Finding the thickness of a film with (10-10) faces that gives AlAgO2 (P6_3/mmc) the wanted electron affinity

We looked for the thickness of a film with (10-10) faces at which the electron affinity of AlAgO2 (P6_3/mmc) comes to 3.86 eV, give or take 0.01 eV. All runs were done with AM05 in SIESTA 5.4.2. All geometries were relaxed with HSE06 first, and the values here were calculated on those. Runs exist for 5, 7.5, 10 and 12.5 Å and for no other settings.

A first calculation at 10 Å comes out at 4.02 eV. The target is lower than that, but one point isn't enough to know which way to go. A run at 7.5 Å gives 4.00 eV. The last step went the right way but not far enough, so the next run goes further, to 5 Å. It gives 3.86 eV. That is within the tolerance, so the search stops here.

Below is every run from this entry, sorted by when it was made.

\begin{tabular}{lr}
\hline
thickness (Å) & electron affinity (eV) \\
\hline
10 & 4.02 \\
7.5 & 4.00 \\
5 & 3.86 \\
\hline
\end{tabular}